## Tuning the volume per atom of C (P6_3/mmc) through the pressure

At which pressure does the volume per atom of C (P6_3/mmc) reach 8.0 Å³, within 0.1 Å³? We answer this with rev-vdW-DF2 calculations in Quantum ESPRESSO 7.5. The choice is restricted to the settings 0, 2, 4 and 8 GPa, since runs are possible at these values only.

A first calculation at 0 GPa yields 8.7 Å³. So far the value is too high. Since pressure lowers the volume per atom, the next run moves to the side that this points to, with 2 GPa, and gives 8.3 Å³. A straight line through the last two runs reaches the target at about 3.5 GPa. The nearest available setting is 4 GPa, which gives 8.1 Å³. With the result inside the tolerance around the target of 8.0 Å³, the search is complete.